We calculate the ionisation energy of 11 films that contain barium one by one with HSE06 in VASP 6.6.1 until one lands within 0.070 eV of 3.971 eV. Before these runs, PBEsol relaxes each crystal structure.

For each candidate, the band gap is known from earlier calculations and appears in the following table.

```
candidate	crystal structure	film	band gap (eV)
BaSrTiO4(100)	I4mm	9.8 Å	3.174
Ba2Sn(010)	Pnma	11.1 Å	0.480
Ba2PbSe3(001)	–	9 Å, Ba at the surface	1.840
BaTe(110)	rock salt	4.9 Å	3.107
Ra4Ba6Sr5S15(100)	–	11 Å, Ra at the surface	2.628
BaS(110)	rock salt	15.7 Å	2.551
BaBiBrO2(100)	I4mm	8.1 Å	2.982
Ba6Sr5Pb4S15(100)	–	11 Å, Pb at the surface	1.634
BaZnAsF(100)	P4/nmm	8.4 Å	1.781
Ba3GaN3(0001)	–	8 Å, Ga at the surface	1.379
Ba9Al2GaN9(0001)	–	8 Å, Al at the surface	1.408
```

Within films that contain barium, a larger band gap mostly means a higher ionisation energy, as earlier results show. This trend steers the selection.

First, Ba3GaN3(0001) yields 3.362 eV.

The value undershoots, so we select Ba2PbSe3(001), whose band gap of 1.840 eV is larger. This gives 4.079 eV.

A straight line through the last two results puts the target at a band gap of about 1.771 eV. The closest remaining candidate is BaZnAsF(100), at 1.781 eV, and it gives 4.014 eV.

That result matches the target within the tolerance, and this crystal is the one the search looks for.